# Finding the share of Sn replaced by Ge that gives SiSn (zinc blende) the wanted transverse speed of sound

Goal: find the share of Sn replaced by Ge that brings the transverse speed of sound of SiSn (zinc blende) to 2.69 km/s within 0.05 km/s, using GFN1-xTB calculations in tblite. Only the following settings can be run: 0, 50, 75 and 100 %.

Starting point: 0 %, with a result of 2.30 km/s. I began at one end of the available settings. The value was too low, so the only settings left to try were on one side, and I continued with 75 %. It gave 2.96 km/s. A straight line through the last two runs reaches the target at about 44 %. The nearest available setting is 50 %, which gives 2.67 km/s. This value is acceptable, and I stopped the search.